## The biaxial strain in the (10-10) plane at which Si2GeSn (R3m) reaches the strain normal to the plane I was after

Using PET-MAD-S 1.6 in UPET 0.3.1, I looked for the biaxial strain in the (10-10) plane at which the strain normal to the plane of Si2GeSn (R3m) equals 1.1 % to within 0.2 %. The settings available to me were limited to -3, -1.5, +1.5 and +3 %.

At +3 %, the result is −1.8 %.

So far the value was too low. It is well established that a crystal that is stretched in a plane usually gets thinner across it, so the next setting to try was +1.5 %, and it gave −0.9 %.

Drawing a straight line through the last two results, I expect the target near −1.8 %. I ran the closest available setting, −1.5 %, and got 1.1 %.

Since this is within the tolerance, there was no need for another run.